We look for a crystal with an electron affinity of 5.242 eV, within 0.070 eV, among 11 single layers. Candidates are calculated one at a time with rev-vdW-DF2, using VASP. The crystal structures had been relaxed with PBE+D3(BJ) before these calculations were run.

Earlier calculations give the band gap of each candidate, as listed below.

| candidate | band gap (eV) |
|---|---|
| Sb2S3 | 0.748 |
| PbI2 | 2.534 |
| GeSnSe4 | 0.197 |
| GaSe | 1.953 |
| Ga5InTe6 | 1.300 |
| GaS | 2.499 |
| WMoSe4 | 1.518 |
| ZrSnS4 | 0.236 |
| Mo2SeS3 | 1.703 |
| SnS2 | 1.513 |
| ZrHf2Se6 | 0.433 |

Earlier results for single layers show that those with a larger band gap mostly have a smaller electron affinity. This guides the choice of candidates. A first calculation for PbI2 gives an electron affinity of 3.960 eV. The result is below the target. We therefore move to a crystal with a smaller band gap, namely Ga5InTe6 (1.300 eV), which gives 3.833 eV. Contrary to the rule of thumb, Ga5InTe6 moved the result further from the target. This shows that the band gap is not all that matters. We continue. Since the value is too low, the next choice is GeSnSe4, with a smaller band gap of 0.197 eV. The result is 5.715 eV. From the last two results, a straight line reaches the target at a band gap of roughly 0.474 eV. The remaining candidate closest to this is ZrHf2Se6, at 0.433 eV, and it gives 5.229 eV. That value is close enough to 5.242 eV, so this crystal is the one sought, found after four runs.